The aim of this numerical experiment is to find the biaxial strain in the (0001) plane at which the mean nearest-neighbour distance of Si7Sn9 (P3m1) reaches 2.5989 Å, within 0.0009 Å, using MACE-MPA-0 calculations in MACE. Runs are available at -1.5, -0.75, 0, +0.75 and +1.5 % and at no other setting.

At −0.75 %, the starting point of the search, the result is 2.5911 Å. As the current result is too low and stretching a crystal usually moves its atoms apart, the search continues on the side this indicates, with 0 %. That run gives 2.5952 Å. Fitting a straight line to the last two results suggests a setting of about +0.68 %. The run at +0.75 %, which is closest to this estimate, gives 2.5988 Å. This lies within the tolerance around the target of 2.5989 Å, so the search ends here after three runs.